## Progress report: biaxial strain in the (001) plane and the mean nearest-neighbour distance of GaCuTeSe (I2_12_12_1)

This part concerns GaCuTeSe (I2_12_12_1). Using PET-MAD-S 1.6 calculations in UPET, I search for the biaxial strain in the (001) plane at which its mean nearest-neighbour distance is 2.492 Å, give or take 0.001 Å. For this question I am limited to the settings 0, +1, +2 and +3 %, and I cannot place runs between them.

At +3 % I get 2.501 Å.

The value so far was too high. Since stretching a crystal usually moves its atoms apart, I moved to +2 %, on the side this points to, and obtained 2.492 Å. That is close enough to the target of 2.492 Å, and the search ends here.